Screening crystals that contain zinc for formation energy

This section identifies which of 11 crystals that contain zinc has a formation energy of -0.8046 eV/atom, within 0.0500 eV/atom. The formation energy is calculated for one candidate at a time with PBE in VASP 6.6.1.

The table below lists the mean nearest-neighbour distance of each candidate, taken from earlier calculations.

| candidate | structure | mean nearest-neighbour distance (Å) |
|---|---|---|
| MgZn3O4 | Pmc2_1 | 1.9940 |
| Ba2ZnCdSe2O2 | Pm | 2.3713 |
| Mg3Zn2Pb3S8 | C2/m | 2.6092 |
| ZnCdPb6Se8 | P2/m | 2.8724 |
| ZnCdSeS | Pm | 2.4574 |
| ScZn2Al3O8 | Cm | 1.9156 |
| ZnBeS2 | I-42d | 2.1817 |
| BaCaZn2Ge2 | P-6m2 | 2.7980 |
| Mn6ZnHgCN | P4mm | 2.1116 |
| TiMnZn2O6 | P4/mmm | 2.0038 |
| Mg2ZnCdS4 | Cm | 2.4239 |

Among crystals that contain zinc, a larger mean nearest-neighbour distance has in earlier results mostly gone together with a higher formation energy, and the selection follows this relation. MgZn3O4 is taken first and gives -1.7479 eV/atom. As the result falls short of the target, the next candidate has a larger mean nearest-neighbour distance. This is Mg2ZnCdS4, at 2.4239 Å, which gives -1.0575 eV/atom. A straight line through the last two results places the target at a mean nearest-neighbour distance of about 2.5814 Å. Of the remaining candidates, Mg3Zn2Pb3S8 comes closest (2.6092 Å) and gives -0.8083 eV/atom. This crystal thus meets the target of -0.8046 eV/atom within the tolerance and ends the search after three runs.